# Finding the biaxial strain in the (001) plane at which Al2CdSe4 (I-4) reaches a target band gap

We look for the biaxial strain in the (001) plane at which Al2CdSe4 (I-4) has a band gap of 1.807 eV. A difference of 0.006 eV is allowed. The runs use LDA in Quantum ESPRESSO 7.5. The structures used here come from an earlier relaxation with r2SCAN. The choice is limited to -0.8, 0, +0.8 and +1.6 %. A run at a setting in between is not possible.

We begin with 0 % and obtain 1.852 eV.

The value is too high. We do not yet know the direction, so a second run is made at +1.6 %. The result is 1.752 eV.

Fit a straight line to the last two points. It predicts the target at about +0.72 %. So we try +0.8 %, which gives 1.804 eV.

The result at +0.8 %, 1.804 eV, lies within the tolerance. We stop after three runs.